Our task is to find, among 14 crystals that contain oxygen, a crystal whose minimum direct gap equals 4.552 eV within 0.200 eV. Calculations with HSEsol in VASP 6.6.1 are carried out for one candidate at a time. All structures entered the calculations in the form obtained from an earlier relaxation with PBE. For all candidates, the mean atomic mass is known in advance. The values are as follows.

```
candidate  structure  mean atomic mass (u)
Li3PO4        Pmn2_1                    14
Ti2N2O        Cmc2_1                    28
ZnTeO4          Pnma                    43
GeO2           Fd-3m                    35
GeO2        P4_2/mnm                    35
Sc3AlO6           R3                    26
SiO2          C222_1                    20
ZrHfO4        I4_1/a                    56
SrZrFe2O6        R32                    39
KLaTaBiO6       P4mm                    66
Li2HfWO6          R3                    47
Ba2TiSnO6       Amm2                    54
CO2         P4_12_12                    15
SiCO4           P2_1                    17
```

The choice is guided by a tendency seen in earlier results for crystals that contain oxygen: a higher mean atomic mass mostly goes with a smaller minimum direct gap.

Starting with KLaTaBiO6, we obtain 2.805 eV. Too low a value calls for a lower mean atomic mass. The next candidate is Ba2TiSnO6, at 54 u, and it yields 3.859 eV. Assuming a straight-line relation between the last two results, we arrive at a mean atomic mass of about 46 u. Taking Li2HfWO6, at 47 u the nearest remaining, we find 4.426 eV. This crystal is therefore the one sought, and the search ends here.